The search concerns 8 crystals that contain calcium, and the goal is a Debye temperature of 393 K, within 6 K. With vdW-DF-cx in SIESTA, the candidates are calculated one at a time.

Earlier calculations give the mean nearest-neighbour distance of each candidate, as listed in the following table.

```
candidate              mean nearest-neighbour distance (Å)
CaS (rock salt)                                      2.833
CaMgGe (half-Heusler)                                2.927
CaSiF6 (Fm-3m)                                       1.787
CaAl2 (P6/mmm)                                       2.854
BaCaNb2O6 (Fm-3m)                                    2.191
Ca2SeS (P4/mmm)                                      2.895
CaZnTe2 (R-3m)                                       2.977
Ca3PbO (Pm-3m)                                       2.607
```

Earlier results for crystals that contain calcium show that those with a larger mean nearest-neighbour distance mostly have a lower Debye temperature. This trend guides the choice of candidates. Calculated first, CaAl2 has a Debye temperature of 497 K. The result lies above the target. The next candidate therefore has a larger mean nearest-neighbour distance, namely CaZnTe2 at 2.977 Å, and gives 218 K. A straight line through the last two results puts the target at a mean nearest-neighbour distance of about 2.900 Å. Of the crystals left, Ca2SeS comes nearest, at 2.895 Å, and gives 392 K. This crystal is the one sought, and the search ends after three runs.